## Matching a wanted volume per atom within crystals of space group P2/m

Among 10 crystals of space group P2/m, we search for one whose volume per atom is 21.7 Å³ within 0.5 Å³. The candidates are calculated one by one with rVV10, using VASP.

Each candidate's mean atomic mass is already available and is shown in the table.

```
candidate	mean atomic mass (u)
ZrPdS4	54
Pt3SnSe4S4	96
WMo3	118
NbPt3Se4S4	94
HfPtTe4	147
TiFeTe4	102
PtWSe4	116
GeSnI4	116
IrOsS4	85
FePtH4O4	32
```

Among crystals of space group P2/m, a higher mean atomic mass mostly goes with a larger volume per atom, according to earlier results. This guided which candidate to try next. We start with IrOsS4, which gives 18.4 Å³. Too low, so we move to a higher mean atomic mass. The candidate Pt3SnSe4S4 has 96 u and gives 21.7 Å³. This crystal is the one the search was after. Finding it took two runs in total.